Our goal is to find, among 9 crystals of space group Cmmm that contain oxygen, a crystal with an effective electron mass of 0.556 mₑ, to within 0.020 mₑ. The effective electron mass is calculated with PBE in GPAW 26.7.0, one candidate at a time.

Here is the minimum direct gap for each candidate, known from earlier calculations:

| candidate | minimum direct gap (eV) |
|---|---|
| ScTaAl2O7 | 2.1 |
| SnTeO4 | 1.7 |
| La2ScTaO7 | 2.8 |
| SiSn3O8 | 1.1 |
| LuNbO4 | 2.3 |
| Zr2SiGeO8 | 1.2 |
| GeTeO4 | 1.6 |
| Ba2SrTi3O9 | 2.0 |
| Si2GeSnO8 | 2.2 |

Earlier results for crystals of space group Cmmm that contain oxygen show that those with a larger minimum direct gap mostly have a larger effective electron mass, and we use this to guide the choice. We begin with SiSn3O8. The calculation gives 0.207 mₑ. As the result falls short of the target, GeTeO4, with a larger minimum direct gap of 1.6 eV, is calculated next and gives 0.862 mₑ. From the last two results, a straight line says we need a minimum direct gap of roughly 1.4 eV. Among the remaining crystals, Zr2SiGeO8 is nearest with 1.2 eV. Its result is 0.423 mₑ. Here is where the search stops. The rule that guided us, together with everything computed so far, puts the minimum direct gap we need somewhere between 1.2 eV and 1.6 eV, and none of the remaining candidates lies in that range. The nearest result came from Zr2SiGeO8, with 0.423 mₑ, compared with the target of 0.556 mₑ.